The task was to find the biaxial strain in the (0001) plane that brought the minimum direct gap of ScInN2 (R-3m) to 2.162 eV, within 0.020 eV. Each run was a PBE calculation done in Quantum ESPRESSO 7.5. We restricted ourselves to -2, -1, 0, +1 and +2 %, because no calculations could be carried out at any other setting.

We started at 0 % and got 2.323 eV. The result was too high. With only one point we could not know which way to go, so a second run at -2 % followed. It gave 2.398 eV. That step took us away from the target. We went the other way, to +1 %, and got 2.165 eV. This was within the tolerance, so the search stopped here.

Here are all of the runs from this walkthrough, listed in the order they were made.

```
strain (%)  minimum direct gap (eV)
0                             2.323
-2                            2.398
1                             2.165
```